You want to know which of 12 crystals that contain zinc comes to a band gap of 0.90 eV, give or take 0.07 eV. I work through them one at a time with PBE in CP2K 2026.2.

For each candidate, the mean atomic mass is already known. The table gives it.

\begin{tabular}{lr}
\hline
candidate & mean atomic mass (u) \\
\hline
Hf2ZnHgO6 (R-3) & 72 \\
Zn2Sn2AsP3 (C2) & 67 \\
Mn2ZnCdSe4 (Pm) & 75 \\
ZrZnAl2N4 (Pm) & 33 \\
ZnSnO3 (Pnma) & 46 \\
ZnNiAuPt (F-43m) & 129 \\
Zn6AgAu (R-3m) & 87 \\
MgZnGe4O10 (Amm2) & 34 \\
Zn2TeS (R3m) & 73 \\
LaZn2 (cubic Laves) & 90 \\
ZnSe (rock salt) & 72 \\
Zn2CdSnO4 (P3m1) & 53 \\
\hline
\end{tabular}

The choice follows a trend from earlier results for crystals that contain zinc: a higher mean atomic mass mostly comes with a smaller band gap.

The first candidate is LaZn2, with a band gap of 0.00 eV. Since the result lies below the target, I pick Zn2Sn2AsP3, whose mean atomic mass is lower at 67 u. It gives 0.40 eV. Going by a straight line through the last two results, the target lies near a mean atomic mass of 38 u. The closest remaining candidate is MgZnGe4O10, at 34 u, which gives 1.41 eV. The linear estimate from the last two results points to a mean atomic mass of about 51 u. Zn2CdSnO4 is nearest among those left, with 53 u, and comes out at 0.00 eV. A straight line through the last two results puts the target at a mean atomic mass of about 41 u. Of the crystals left, ZnSnO3 comes nearest (46 u), and it gives 0.92 eV. That is within the tolerance, so this is the crystal the search was for.